Picking one of the crystals of space group I-4m2 by its mean nearest-neighbour distance

We look for a crystal with a mean nearest-neighbour distance of 2.0286 Å, within 0.0400 Å. There are 10 crystals of space group I-4m2 to choose from. Each candidate is calculated on its own, with MACE-MPA-0 in MACE 0.3.16. We already know the mean atomic mass of all candidates. The table gives it.

<table>
<tr><th>candidate</th><th>mean atomic mass (u)</th></tr>
<tr><td>GaIn4As4P</td><td>85.97</td></tr>
<tr><td>PtSi</td><td>111.58</td></tr>
<tr><td>ScNbSiGeO8</td><td>30.55</td></tr>
<tr><td>Zn2CdO3</td><td>48.53</td></tr>
<tr><td>NbCoPtSi2</td><td>80.62</td></tr>
<tr><td>HfTiGe2O8</td><td>41.63</td></tr>
<tr><td>ZnNiPCl</td><td>47.62</td></tr>
<tr><td>Cd5Te4Se</td><td>115.14</td></tr>
<tr><td>WMoN</td><td>97.93</td></tr>
<tr><td>SnSb2Te4</td><td>124.66</td></tr>
</table>

This rule holds for crystals of space group I-4m2 in earlier results: if the mean atomic mass is higher, the mean nearest-neighbour distance is mostly larger too. It guides the search.

For NbCoPtSi2, the first candidate, the mean nearest-neighbour distance is 2.3920 Å.

The value is above the target. So the next crystal should have a lower mean atomic mass. Zn2CdO3 has 48.53 u, and it gives 2.0479 Å.

So this crystal is the one we wanted. We stop.